The aim here is to find at which pressure the Fermi velocity of TiRu (CsCl type) comes to 7.205 ×10⁵ m/s, within 0.008 ×10⁵ m/s. I answer this with PBE calculations in VASP 6.6.1. Calculations can be carried out only at the following settings: 0, 1.5, 3 and 4.5 GPa.

My first run used 0 GPa and gave a value of 7.054 ×10⁵ m/s. My first run, at an end of the range of settings, fell short of the target. With every remaining setting on one side of it, I continued with 3 GPa and obtained 7.159 ×10⁵ m/s. The last two runs, joined by a straight line, point to about 4.3 GPa. At 4.5 GPa, the closest available setting, I obtained 7.209 ×10⁵ m/s. With this value inside the tolerance, I stopped the search after three runs in total.